# A crystal with a prescribed volume per atom from among crystals of two elements

Which of 8 crystals of two elements reaches a volume per atom of 11.16 Å³, within 0.30 Å³? To answer this, I computed the volume per atom of one candidate at a time with PBEsol in Quantum ESPRESSO 7.5.

The table below gives the known mean atomic mass of every candidate.

| candidate | mean atomic mass (u) |
|---|---|
| InPd (CsCl type) | 110.62 |
| MgCu (CsCl type) | 43.93 |
| PtSi (wurtzite) | 111.58 |
| Cu3Pt (Cu3Au type) | 96.43 |
| ZrAl3 (I4/mmm) | 43.04 |
| HgO (CsCl type) | 108.29 |
| Mn3Ir (P6_3/mmc) | 89.26 |
| PbSe (rock salt) | 143.09 |

Earlier results for crystals of two elements show that those with a higher mean atomic mass mostly have a larger volume per atom. I used this trend to guide the choice of candidates.

1. I began with Cu3Pt and found a volume per atom of 12.27 Å³.
2. That is too high. Moving to a lower mean atomic mass, I calculated Mn3Ir, whose mean atomic mass is 89.26 u, and found 11.27 Å³.

The crystal thus meets the criterion, and the search was complete after two runs.